This search looks among 9 sheets that contain chlorine for one with an energy above the bulk of 0.554 J/m², within 0.010 J/m². Candidates are calculated one by one with PBE+D3(BJ) in VASP 6.6.1. Earlier calculations report the layer spacing for all candidates. The values are collected in the following table.

| candidate | form | layer spacing (Å) |
|---|---|---|
| MnPbI2Cl2 | 2 layers | 6.446 |
| AgBiAsCl | 2 layers | 7.408 |
| Nb3Cl8 | 3 layers | 6.131 |
| ZnCd2Cl6 | 2 layers | 5.896 |
| AuBiAsCl | 2 layers | 7.794 |
| CdHgPCl | 3 layers | 7.047 |
| In2BrClO2 | 2 layers | 8.445 |
| MgZnCl4 | 3 layers | 5.876 |
| LiBiCl4 | 2 layers | 5.933 |

Earlier results for sheets that contain chlorine show a trend. Those with a larger layer spacing mostly have a higher energy above the bulk. We use this to guide the choice.

The search begins with LiBiCl4. Its energy above the bulk is 0.187 J/m². Since the value is too low, we move to a larger layer spacing. The candidate is CdHgPCl (7.047 Å), which gives 0.265 J/m². This is too low, so the next candidate has a larger layer spacing: AuBiAsCl, with 7.794 Å. It gives 0.552 J/m². The result is close enough to the target of 0.554 J/m². This crystal is the answer, found after three runs.